# Finding the thickness of a film with (001) faces that gives MgTa2O6 (P4_2/mnm) a chosen band gap

At which thickness of a film with (001) faces does the band gap of MgTa2O6 (P4_2/mnm) come to 2.597 eV, within 0.020 eV? The following runs with PBEsol in GPAW settle this. In this workflow the setting can take the values 4.6, 9.2, 13.8 and 18.4 Å and nothing in between.

At 13.8 Å, the first calculation gives 2.652 eV. The result lies above the target. A second run at 9.2 Å is needed to find the direction, and it gives 2.598 eV. That is close enough to 2.597 eV to fall within the tolerance, and the search stops after two runs.